# Selecting crystals of space group P1 by density

The density of 11 crystals of space group P1 is calculated one by one with PBE in the unnamed code until one comes to 6.5 g/cm³ within 0.3 g/cm³.

For every candidate the mean atomic mass is available beforehand:

| candidate | mean atomic mass (u) |
|---|---|
| Zr7O16 | 38.89 |
| Zn4Al3Si9 | 37.20 |
| C | 12.01 |
| CdS | 72.23 |
| Co8CuPd3Rh3Ru | 79.00 |
| ScAl3N4 | 22.74 |
| Ta3NbAl16 | 53.37 |
| In5Bi7Te5Se7 | 134.49 |
| Sn | 118.71 |
| Al8N7 | 20.93 |
| Au6Ru3Os7 | 176.04 |

Among crystals of space group P1, a higher mean atomic mass has mostly gone with a higher density in earlier results. The choice of the next candidate relies on this, within crystals of space group P1 only.

A first calculation for Au6Ru3Os7 yields 18.9 g/cm³. Too high: the search moves to a lower mean atomic mass, choosing Zn4Al3Si9 (37.20 u). The result is 3.7 g/cm³. A straight line through the last two results puts the target at a mean atomic mass of about 62.78 u. Ta3NbAl16 comes nearest among those left (53.37 u) and gives 5.4 g/cm³. Linear estimate: a mean atomic mass of about 63.83 u. The nearest remaining candidate, CdS (72.23 u), gives 4.6 g/cm³. CdS goes against the expected trend and lands further from the target. The mean atomic mass alone does not decide, and the search goes on. The next candidate, Sn, has a higher mean atomic mass of 118.71 u and gives 6.5 g/cm³. This crystal is the one sought, and the search ends after five runs.